## Target lattice parameter a of GaInSeS (single layer): determination of the required share of Ga replaced by Al

Sought is the share of Ga replaced by Al at which GaInSeS (single layer) has a lattice parameter a of 3.817 Å, within 0.001 Å. Calculations with PET-MAD-S 1.6 in UPET 0.3.1 are used. The settings available for runs are limited to 0, 33.3, 66.7 and 100 %.

A first run is made at 33.3 %, giving 3.820 Å. Since the result is too high and one run does not show the direction, 100 % is tried next. The result is 3.812 Å.

A straight line through the last two runs reaches the target at about 58 %. The nearest available setting is 66.7 %, which gives 3.817 Å. With this, 3.817 Å is matched within the tolerance after three runs, and the search is closed.

The runs are summarised in the following table, in order of execution.

| share replaced (%) | a (Å) |
|---|---|
| 33.3 | 3.820 |
| 100 | 3.812 |
| 66.7 | 3.817 |